Question: which of these 13 crystals of three elements reaches a linear thermal expansion coefficient at 300 K of 11.23 ×10⁻⁶/K, within 0.60 ×10⁻⁶/K? We answer it with PET-OMAD-S in UPET, one candidate per run.

Earlier calculations give the Debye temperature of each candidate. The table lists them.

```json
[
  {"candidate": "NiSbS (P2_13)", "elastic Debye temperature (K)": 373},
  {"candidate": "ZnCdSe2 (R3m)", "elastic Debye temperature (K)": 221},
  {"candidate": "B3AsN2 (I-4m2)", "elastic Debye temperature (K)": 1098},
  {"candidate": "Sc2AsP (P4/mmm)", "elastic Debye temperature (K)": 443},
  {"candidate": "NiAsS (P2_13)", "elastic Debye temperature (K)": 436},
  {"candidate": "LiIn2Rh (Heusler)", "elastic Debye temperature (K)": 276},
  {"candidate": "NbWSi4 (P4/mmm)", "elastic Debye temperature (K)": 572},
  {"candidate": "GaAlP2 (P3m1)", "elastic Debye temperature (K)": 440},
  {"candidate": "TaCu3Te4 (P-43m)", "elastic Debye temperature (K)": 181},
  {"candidate": "NaNbSe2 (P6_3/mmc)", "elastic Debye temperature (K)": 318},
  {"candidate": "Cu2IBr (P-4m2)", "elastic Debye temperature (K)": 183},
  {"candidate": "MgAuSb (half-Heusler)", "elastic Debye temperature (K)": 195},
  {"candidate": "CsRbF2 (P4/mmm)", "elastic Debye temperature (K)": 195}
]
```

Which candidate comes next? For crystals of three elements, earlier results help. A higher Debye temperature there mostly means a smaller linear thermal expansion coefficient at 300 K.

We start with CsRbF2. Its linear thermal expansion coefficient at 300 K comes out as 41.20 ×10⁻⁶/K.

The result is too high, so we go to a higher Debye temperature. The next candidate is B3AsN2 (Debye temperature 1098 K). We get 3.42 ×10⁻⁶/K.

The result is too low, so we go to a lower Debye temperature. The next candidate is NbWSi4 (Debye temperature 572 K). We get 7.88 ×10⁻⁶/K.

This is too low. So we pick a crystal with a lower Debye temperature: Sc2AsP, with 443 K. It gives 10.17 ×10⁻⁶/K.

A linear estimate from the last two results gives a Debye temperature of about 383 K. Among the crystals left, NiSbS is nearest, at 373 K. It gives 11.09 ×10⁻⁶/K.

So this crystal is the one we wanted. We stop.